Objective: find the pressure at which the mean nearest-neighbour distance of Zn3Al2Pd3 (Pmm2) reaches 2.619 Å within 0.003 Å. Each run is a PBE calculation in VASP. Runs are available only at the following settings: 0, 3, 6, 9 and 12 GPa.

The first run is made at 0 GPa and gives 2.670 Å. Because pressure usually brings the atoms closer together, and the value obtained so far is too high, the search moves to 6 GPa. This run gives 2.640 Å. A straight line through the last two runs reaches the target at about 10.2 GPa. The nearest available setting is 9 GPa, which gives 2.627 Å. Assuming a linear dependence between the last two runs gives 10.8 GPa. The closest setting available, 12 GPa, yields 2.614 Å. No available setting meets the tolerance. The target of 2.619 Å falls between the results for 9 GPa and 12 GPa, which are adjacent settings. Closest result: 2.614 Å, with 12 GPa. A straight line between the two results gives the target at approximately 10.8 GPa.